## Screening of crystals of three elements for a target minimum direct gap

We searched 13 crystals of three elements for a crystal whose minimum direct gap equals 1.89 eV to within 0.10 eV, calculating one candidate at a time with BLYP in Quantum ESPRESSO 7.5. Prior to these calculations, the structures were relaxed with PBE. The following table gives the mean atomic mass of each candidate, which was available beforehand.

```
candidate         structure  mean atomic mass (u)
Ta3SbO10                 Pm                    59
Si2CN4                 Aea2                    18
Cd2PbF6              I4/mmm                    61
ScAlO3                  R3c                    24
CaBi2O4              spinel                    75
Ta3NbO10                 Pm                    57
InAlN2               Pmc2_1                    42
LaAlO3     cubic perovskite                    43
MgZn2O3                P3m1                    34
Pb4Se3S               Pm-3m                   137
LaYO3                  P3m1                    55
MgGeO3                  R32                    29
TiGeO4                F-43m                    31
```

Among crystals of three elements, earlier results showed that the minimum direct gap was mostly smaller where the mean atomic mass was higher, and candidates were chosen accordingly. Starting with Si2CN4, we obtained 4.50 eV. As the last result was too high, the search moved to a higher mean atomic mass and took CaBi2O4 (75 u), giving 1.92 eV. This crystal was therefore the one sought, and the search ended.